**Searching crystals that contain selenium for a target effective electron mass**

Goal: find among 10 crystals that contain selenium one with an effective electron mass of 0.58 mₑ within 0.02 mₑ. Candidates are calculated one after another using rev-vdW-DF2 in VASP.

The minimum direct gap of each candidate is known from earlier calculations. The table below lists them.

```
candidate    structure  minimum direct gap (eV)
In4TeSeS2           Cm                    0.363
HSe           P4_12_12                    2.396
W4SeS7            P3m1                    1.339
HfSnSeS3          P3m1                    1.385
As2Se3            C2/m                    0.560
Sc2GeSb2Se7      P-3m1                    0.466
Ga2InSe3            Cm                    0.354
WMoSe4           P-6m2                    1.287
Ge4SeS3           Imm2                    0.753
WMoSe4            Pmma                    1.107
```

The search relies on earlier results for crystals that contain selenium. In these, the effective electron mass is mostly larger where the minimum direct gap is larger. The first candidate is WMoSe4 (P-6m2). Its effective electron mass comes out as 0.53 mₑ. The result is below the target. W4SeS7 has a larger minimum direct gap (1.339 eV) and is tried next. It gives 0.58 mₑ. The target was 0.58 mₑ. This crystal meets it. No further candidates are needed.